This section follows a search among 10 crystals that contain palladium for a Fermi velocity of 5.006 ×10⁵ m/s, within 0.100 ×10⁵ m/s, in which the candidates are calculated one at a time with LDA in GPAW. All structures had first been relaxed with PBE, and the present calculations were carried out on these relaxed structures. The table below lists the mean atomic mass, already known, for each of the candidates.

| candidate | mean atomic mass (u) |
|---|---|
| TiCoCuPd (P4mm) | 69.19 |
| MnPd3 (Cu3Au type) | 93.55 |
| PdTeSe (P3m1) | 104.33 |
| Zn2PdPt (P4/mmm) | 108.06 |
| MnCoPd (P3m1) | 73.43 |
| Ti2Pd (I4/mmm) | 67.38 |
| TiPd (Pmma) | 77.14 |
| NiPdGe2 (Pmm2) | 77.59 |
| MnPd (P4/mmm) | 80.68 |
| Fe2CoPd (P2/m) | 69.26 |

In earlier results for crystals that contain palladium, the mean atomic mass and the Fermi velocity have mostly risen together, so that a higher mean atomic mass points to a higher Fermi velocity. This serves as a guide for the search.

We begin with Zn2PdPt, for which the calculation gives 7.761 ×10⁵ m/s.

Since the result exceeds the target, we turn to a lower mean atomic mass and take MnPd, with 80.68 u, which gives 4.984 ×10⁵ m/s.

That agrees with 5.006 ×10⁵ m/s within the tolerance, so this crystal is the one we were looking for.